The question here is which of 12 crystals of space group I-4 has a formation energy of -2.812 eV/atom, within 0.100 eV/atom. The formation energy is calculated for one candidate at a time with r2SCAN in VASP.

The table below lists the volume per atom of each candidate, taken from earlier calculations.

| candidate | volume per atom (Å³) |
|---|---|
| AlGaCu2Se4 | 21.720 |
| Ti2SiGeO8 | 9.186 |
| KLaZrTiO6 | 12.882 |
| BeCdSi2P4 | 18.880 |
| In2CuAuS4 | 22.591 |
| AgGeBO4 | 11.969 |
| GaInCdSiAs4 | 24.714 |
| AlInCdTe4 | 34.446 |
| Al2CuAuSe4 | 22.846 |
| InTlCu2Se4 | 25.154 |
| ScSbO4 | 26.436 |
| GeSnO4 | 18.846 |

Earlier results for crystals of space group I-4 show that those with a larger volume per atom mostly have a higher formation energy. This guides the choice among the candidates.

The first candidate is AlGaCu2Se4, with a formation energy of -0.668 eV/atom. Since the value is too high, a crystal with a smaller volume per atom is chosen next. This is Ti2SiGeO8, with 9.186 Å³, and it gives -2.767 eV/atom. The tolerance is satisfied, which identifies this crystal as the one the search was looking for.